# How the biaxial strain in the (001) plane changes the mean nearest-neighbour distance of CdS (zinc blende)

The target is a mean nearest-neighbour distance of 2.554 Å for CdS (zinc blende). A deviation of up to 0.001 Å is acceptable. We change the biaxial strain in the (001) plane and calculate with PBE in VASP 6.6.1. Keep in mind that only a few settings are available. They are -3, -2, -1 and 0 %.

The first run is at 0 %. It gives 2.569 Å.
The current value is too high. Here the physics helps, since stretching a crystal usually moves its atoms apart. The next setting is therefore -2 %. It gives 2.559 Å.
From the last two runs, a linear estimate gives about -3.0 %. The nearest available setting is -3 %. It yields 2.554 Å.
This is within the tolerance. So the search stops here.